Calculations with PBEsol in Quantum ESPRESSO determine the share of B replaced by Al at which the lattice parameter a of BP (zinc blende) comes to 4.53 Å, within 0.05 Å. Runs are available only at 0, 25, 75 and 100 %.

A first calculation at 100 % yields 5.47 Å.

With the extreme setting, the first result was too high. The search therefore continued on the one remaining side with 25 %, which gave 4.78 Å.

Continuing in the same direction, the next run at 0 % gives 4.52 Å.

This meets the target of 4.53 Å within the tolerance, and the search stops after three runs.